We look for a crystal among 9 crystals of space group P2_1/c that contain phosphorus with a band gap of 0.66 eV. A deviation of up to 0.10 eV is accepted. Each candidate is calculated separately with the unnamed code at the r2SCAN level. The mean nearest-neighbour distance of every candidate is already known from earlier calculations. Here they are.

```
candidate	mean nearest-neighbour distance (Å)
MgInPO5	1.699
RhP2	2.252
HgP4	2.244
CuP2	2.214
CoP2	2.197
ZnP4	2.235
RuPSe	2.393
CdP4	2.276
MgAlPO5	1.644
```

Earlier results for crystals of space group P2_1/c that contain phosphorus show a trend. Those with a larger mean nearest-neighbour distance mostly have a smaller band gap. We use this to guide the choice.

For HgP4, the first candidate, we get 0.83 eV. Above target. The next choice is CdP4, with a larger mean nearest-neighbour distance of 2.276 Å. Its result is 0.61 eV. This is the crystal the search was after. It took two runs to find it.